### Tuning the volume per atom of MgCd2Se2S (Imm2) by biaxial strain in the (001) plane

Using LDA in CP2K, we looked for the biaxial strain in the (001) plane at which the volume per atom of MgCd2Se2S (Imm2) comes to 25.66 Å³, allowing a deviation of 0.03 Å³. Calculations are available only at -3.6, -2.4, -1.2 and 0 %, so the answer is limited to these settings.

The search began at 0 %, where the value is 25.82 Å³. Given that stretching a crystal usually gives it more volume, a value that is too high points toward −1.2 %, and the run there gave 25.64 Å³. This is within the tolerance, which ends the search after two runs. To reach exactly 25.66 Å³, the interpolated setting would be about −1.07 %.